# Search over biaxial strain in the (10-10) plane for a target mean nearest-neighbour distance of AlNi2Ag (P3m1)

It is to be determined at which biaxial strain in the (10-10) plane the mean nearest-neighbour distance of AlNi2Ag (P3m1) is 2.4699 Å, with a tolerance of 0.0030 Å. PBE calculations in VASP 6.6.1 are used for this. For this question, results can be obtained at -3.6, -2.4, -1.2 and 0 % only.

A first run was made at 0 %, giving 2.5276 Å. The result so far is too high. Given that stretching a crystal usually moves its atoms apart, the appropriate next setting is -1.2 %, and the value obtained with it is 2.5096 Å. The linear estimate based on the last two runs is about -3.8 %. Since -3.6 % is the nearest available setting, it was chosen, giving 2.4718 Å. The result lies within the tolerance of the target, and no further runs are made. In total, three runs were required.